Among 13 crystals that contain zirconium, one is sought whose maximum zone-centre phonon frequency without LO shift equals 601.2 cm⁻¹ to within 20.0 cm⁻¹. Candidates are calculated in turn with MACE-MPA-0, using MACE 0.3.16. The mean atomic mass is already known for each candidate and is listed below:

```
candidate            mean atomic mass (u)
Zr2CuOs (P4/mmm)                    109.1
ZrRuPb2O6 (I4mm)                     70.3
Zr2CO (P4/mmm)                       52.6
Zr5CuPb3 (P6_3/mcm)                 126.8
SrZr2PbO6 (I-42m)                    57.3
ZrSiGe2 (P3m1)                       66.1
CaZrHfPbO6 (F-43m)                   61.3
ZrZn4As2P2 (P4/mmm)                  62.7
ZrTiN2 (P-6m2)                       41.8
Zr2HfTiN2 (Amm2)                     72.8
MgZr2ZnO6 (R3)                       36.8
ZrSi3Ge2N8 (Pm)                      30.9
ZrMo2 (cubic Laves)                  94.4
```

For crystals that contain zirconium, previous results indicate that the maximum zone-centre phonon frequency without LO shift is mostly lower where the mean atomic mass is higher. The choice of the next candidate is based on this trend.

The first candidate is MgZr2ZnO6, for which the maximum zone-centre phonon frequency without LO shift comes out as 695.6 cm⁻¹. Being too high, this result points to a crystal with a higher mean atomic mass. The choice falls on Zr2CO (52.6 u), which yields 394.9 cm⁻¹. The last two results, joined by a straight line, suggest a mean atomic mass of about 41.8 u. Among the candidates not yet calculated, ZrTiN2 (41.8 u) is closest. It gives 593.9 cm⁻¹. This crystal therefore meets the requirement, and the search ends.